The question now is which of 11 crystals of space group Pa-3 has a formation energy of −0.254 eV/atom, to within 0.060 eV/atom. I calculate the formation energy with PBE in Quantum ESPRESSO, one candidate at a time. I start from the volume per atom of the candidates, which is known from earlier calculations:

| candidate | volume per atom (Å³) |
|---|---|
| PdSb2 | 23.6 |
| PdTe2 | 25.1 |
| HgSe2 | 27.0 |
| FeS2 | 13.1 |
| PdS2 | 17.7 |
| ZnSe2 | 21.5 |
| CdSe2 | 25.6 |
| SnS2O6 | 14.8 |
| TiO2 | 9.8 |
| AuSb2 | 26.0 |
| SnO2 | 11.5 |

Earlier results for crystals of space group Pa-3 show that those with a larger volume per atom mostly have a higher formation energy. I use this to guide my choice. The first candidate is FeS2. It gives −0.520 eV/atom. The value falls short, so I look for a larger volume per atom and pick SnS2O6, at 14.8 Å³. Its result is −1.215 eV/atom. This goes against the rule of thumb: SnS2O6 takes me further from the target. So the volume per atom is not the whole story, and I keep going. Since the value lies below the target, I choose a crystal with a larger volume per atom. This is ZnSe2 (21.5 Å³), which gives −0.324 eV/atom. A straight line through the last two results puts the target at a volume per atom of about 22.0 Å³. Of the crystals left, PdSb2 comes nearest, at 23.6 Å³, and it gives −0.326 eV/atom. With PdSb2 the value went the wrong way, contrary to the rule of thumb. Clearly the volume per atom does not decide everything, and the search continues. Since the value lies below the target, I choose a crystal with a larger volume per atom. This is PdTe2 (25.1 Å³), which gives −0.266 eV/atom. That is within the tolerance, so this is the crystal I was looking for.